The pressure at which the Grüneisen parameter of SrF2 (fluorite) reaches 1.625 within 0.030 is sought. It is determined by PBEsol calculations with Quantum ESPRESSO 7.5. Calculations can be carried out only at 0, 3, 6 and 12 GPa.

Starting at 0 GPa, the result is 1.699.

With the end of the range already tried and found too high, the remaining settings all lay on one side. Of these, 3 GPa was chosen next. It gave 1.573.

The target of 1.625 is bracketed by the adjacent settings 0 GPa and 3 GPa, neither of which is close enough. The best available result is therefore 1.573, from 3 GPa. A straight line between the two results reaches 1.625 at approximately 1.8 GPa.